### Which biaxial strain in the (001) plane gives Sr2Bi2BrClO4 (Amm2) the volume per atom we want

What biaxial strain in the (001) plane puts the volume per atom of Sr2Bi2BrClO4 (Amm2) at 20.57 Å³? Within 0.03 Å³ is good enough. We try settings one by one with PET-MAD-S 1.6 in UPET. Runs are possible at -2.25, -1.5, -0.75 and 0 %. That's the full list.

The first run is at 0 %, and it gives 20.74 Å³. Our value is too high. Because stretching a crystal usually gives it more volume, the next step is −1.5 %. It gives 20.42 Å³.

Draw a straight line through the last two runs. It hits the target at about −0.80 %. The nearest setting we can use is −0.75 %. There we get 20.58 Å³. That does it. The value at −0.75 % is 20.58 Å³, within range of 20.57 Å³.

Here is the full list of runs, in the order they were done.

| strain (%) | volume per atom (Å³) |
|---|---|
| 0 | 20.74 |
| −1.5 | 20.42 |
| −0.75 | 20.58 |